Looking for the biaxial strain in the (001) plane that gives BaSn2PbO6 (Amm2) a volume per atom of 14.22 Å³ (within 0.03 Å³). Using PET-OMat-S in UPET 0.3.1. We can compute at -1.6, -0.8, 0, +0.8 and +1.6 % and at no other settings.

Run 1, at -0.8 %, gives 14.36 Å³. So far the value is too high. We know that stretching a crystal usually gives it more volume. That points to -1.6 %, which gives 14.21 Å³. This is within the tolerance of the target. The search ends. Interpolated: 14.22 Å³ exactly at about -1.547 %.